The question is which of 12 crystals of three elements has a formation energy of −2.41 eV/atom, within 0.10 eV/atom. To answer it, the formation energy is calculated with RPBE in GPAW 26.7.0, one candidate after the other. Below, the volume per atom of each candidate is given as found in earlier calculations.

```
candidate,volume per atom (Å³)
NbPtRu2 (Heusler),15.616
Al2NiRh (P4/mmm),13.201
NaBiF4 (R-3m),16.558
TiSiO4 (Cmmm),9.633
Na2PdH4 (I4/mmm),14.175
Co2AgSn (F-43m),15.704
SiGeSn2 (P-4m2),29.695
Ge4Te3S (Pm-3m),26.230
SiGe2Sn (P-4m2),26.387
Ru4Si3Pb (R3),15.153
Si2GeSn3 (Imm2),29.273
TaWSi4 (P4/mmm),14.410
```

Earlier results indicate that, for crystals of three elements, the formation energy is mostly higher where the volume per atom is larger. The choice of candidates follows this pattern. First in line is Co2AgSn, with a calculated value of 0.36 eV/atom. The result lies above the target. The next candidate therefore has a smaller volume per atom: TiSiO4, at 9.633 Å³, which gives −2.50 eV/atom. With this result, the search has found its crystal after two runs.